Setting the mean nearest-neighbour distance of AlP (zinc blende) by varying the share of Al replaced by B

We search for the share of Al replaced by B that sets the mean nearest-neighbour distance of AlP (zinc blende) to 2.117 Å within 0.020 Å. Each run uses PET-OMat-S in UPET. Calculations are available only at 0, 25, 50, 75 and 100 %.

Our first run uses 0 % and returns 2.385 Å.

A value that is too high results from the first, extreme setting. Only the settings on one side stay in play. 25 % follows and gives 2.175 Å.

The direction is correct and the distance is not yet sufficient. A run at 75 % returns 2.065 Å.

Fitting a straight line to the last two points gives roughly 51 %. The nearest setting we can use is 50 %. It returns 2.126 Å.

With this result inside the tolerance, the search stops.